Calculations with PBEsol in VASP are used to find the pressure at which MgGeO3 (R-3) has a minimum direct gap of 4.34 eV, within 0.01 eV. Calculations can be carried out at 0, 1.5, 3 and 6 GPa and at no other settings.

The first run, at 0 GPa, gives 4.07 eV. The first run was made at one end of the available settings, and its value was too low. Only settings on one side remain, so 3 GPa was run next. It gave 4.21 eV.

A straight-line estimate through the last two points gives about 5.8 GPa. The nearest available setting is 6 GPa, and it yields 4.34 eV. This lies within the tolerance of the target, and the search is stopped here.

The table below lists every run described above, in the order performed.

| pressure (GPa) | minimum direct gap (eV) |
|---|---|
| 0 | 4.07 |
| 3 | 4.21 |
| 6 | 4.34 |